Which of these 10 crystals that contain magnesium has an effective hole mass of 0.27 mₑ, within 0.02 mₑ? To answer that, the candidates were calculated one at a time with LDA in Quantum ESPRESSO.

Here is the band gap of each candidate, taken from earlier calculations:

| candidate | band gap (eV) |
|---|---|
| LiMgAs (half-Heusler) | 1.244 |
| CaMg4O5 (Immm) | 4.440 |
| Li6MgCl8 (Fm-3m) | 6.046 |
| SrMg2Sb2 (P-3m1) | 0.832 |
| Mg2TeSe (Cm) | 1.996 |
| MgZn2S3 (P3m1) | 2.288 |
| BaMg2Sb2 (P-3m1) | 0.783 |
| MgZn4CdS6 (R3m) | 1.575 |
| Mg2CdHg2Te5 (I-4m2) | 0.465 |
| MgZn2Se3 (P3m1) | 1.460 |

For crystals that contain magnesium, earlier results suggest a trend: the band gap and the effective hole mass tend to rise together, so those with a larger band gap mostly have a larger effective hole mass. This guides which one to pick. The search begins with MgZn4CdS6. Its effective hole mass is 0.54 mₑ. Too high, so the next choice is a crystal whose band gap is smaller. That is Mg2CdHg2Te5, at 0.465 eV, and it comes out at 0.14 mₑ. A straight line through the last two results puts the target at a band gap of about 0.826 eV. Of the crystals left, SrMg2Sb2 comes nearest (0.832 eV), and it gives 0.23 mₑ. That is too low, so the next candidate should have a larger band gap: LiMgAs, with a band gap of 1.244 eV. It gives 0.28 mₑ. That is close enough to 0.27 mₑ, so the search stops with this crystal.